SiGeO4 (Cmmm): adjusting biaxial strain in the (001) plane to reach a set in-plane stress

The question was at which biaxial strain in the (001) plane the in-plane stress of SiGeO4 (Cmmm) reaches 5.364 GPa, within 1.000 GPa. We answered it with PET-OMat-S+D3(BJ) calculations in UPET 0.3.1. The possible settings were -3, -1.5, +1.5 and +3 %, and runs were restricted to these.

Starting at +3 %, we obtained 10.182 GPa. Because more stretching needs more tensile stress and the last result was too high, the next setting followed directly: -1.5 %. Its run gave -7.022 GPa. From a linear estimate through the last two runs, the target lay at about +1.7 %. We ran the nearest available setting, +1.5 %, and got 5.659 GPa. That result met the target of 5.364 GPa, and no further runs were made.